The question is which of 11 crystals of four elements has a band gap of 3.26 eV, within 0.10 eV. I calculate the band gap for one candidate at a time with PBE0@PBE in GPAW. Before these calculations, I had relaxed the crystal structures with PBE.

The candidates and their known mean atomic masses:

```
candidate	mean atomic mass (u)
AlAgSeS (Cc)	61.5
Y4PClO4 (C2/m)	48.6
Na4PdPtF12 (R-3m)	34.5
Na6IBrO2 (P4/mmm)	37.7
HfSi2SnO8 (I-4m2)	40.1
NbSi2BiO8 (I-4m2)	40.5
Rb2Al2Sb2O7 (P-3m1)	44.6
Li2ZnCdP2 (R3m)	42.3
Mg2Se3C2O3 (C2)	35.8
BaLiGaF6 (P312)	36.4
SrIn2SbP (P6_3mc)	94.0
```

Guide for the search: among crystals of four elements, earlier results show that a higher mean atomic mass mostly comes with a smaller band gap. For the first candidate, SrIn2SbP, the result is 0.48 eV. The last value is too low. I continue with AlAgSeS, whose mean atomic mass of 61.5 u is lower, and get 3.24 eV. This crystal is the one I was looking for, so the search ends here.